Picking a crystal with a set band gap from crystals that contain hafnium

To find a crystal among 13 crystals that contain hafnium with a band gap of 3.429 eV (within 0.200 eV), I calculated candidates one at a time using PBE in PySCF. Structures came from an earlier relaxation with PBEsol.

The table lists the known mean atomic mass for each candidate.

| candidate | structure | mean atomic mass (u) |
|---|---|---|
| ZrHfSi2Ge2 | F222 | 79 |
| ZrHfN2 | P-6m2 | 74 |
| Sr2ZrHfO6 | P4/mbm | 54 |
| Sr2HfTiO6 | Fm-3m | 50 |
| HfSi3O8 | C2/m | 33 |
| ZrHf2CN2 | P3m1 | 81 |
| HfTaC2 | P4/mmm | 96 |
| Sr2HfSnO6 | P4/mbm | 57 |
| CaHf2SnO6 | P4/mmm | 61 |
| HfSi2 | Cmcm | 78 |
| HfZnCdPd | Pmmm | 116 |
| Cs2HfCl6 | Fm-3m | 73 |
| SrHf2PbSe6 | Amm2 | 113 |

The choice is guided by a trend seen in earlier results for crystals that contain hafnium: a higher mean atomic mass mostly goes with a smaller band gap. First up is HfTaC2, which gives 0.000 eV. That is too low, so a crystal with a lower mean atomic mass comes next: Sr2HfTiO6, whose mean atomic mass is 50 u. It gives 2.522 eV. Based on a straight line through the previous two results, a mean atomic mass of about 33 u should do it. That makes HfSi3O8 (33 u) the best choice left, and it gives 3.496 eV. It falls within the tolerance, so the crystal has been found.